For TiSi2O6 (C2), the biaxial strain in the (001) plane that gives a volume per atom of 14.34 Å³ within 0.05 Å³ is determined with PET-MAD-S 1.6, using UPET. The available settings are limited to -2.4, -1.6, -0.8 and 0 %.

The search is started at 0 %, where 14.44 Å³ is obtained.

The value obtained so far is too high. Since stretching a crystal usually gives it more volume, −0.8 % was run next, and 14.21 Å³ was obtained. 14.34 Å³ is bracketed by the results for −0.8 % and 0 %, two neighbouring settings, but neither result is within the tolerance, so no setting is found. The nearest result, 14.44 Å³, was obtained for 0 %. Interpolation along a straight line between the two gives about −0.35 %.